### Pressure as a control on the mean nearest-neighbour distance of MoSi2 (I4/mmm)

Calculations with PET-OMAD-S in UPET are used to determine the pressure at which MoSi2 (I4/mmm) has a mean nearest-neighbour distance of 2.583 Å, to within 0.001 Å. It should be kept in mind that the calculations were restricted to 0, 2.5, 5 and 7.5 GPa.

The search opens with a run at 0 GPa, which gives 2.590 Å.

The current value is too high, and the physics offers a clear guide here: pressure usually brings the atoms closer together. Following this, the search turns to 5 GPa, where the value is 2.575 Å.

The last two runs, joined by a straight line, point to roughly 2.3 GPa. At 2.5 GPa, the closest setting available, the value is 2.582 Å.

That result is close enough to the target, so no further runs are needed. In total the search took three runs.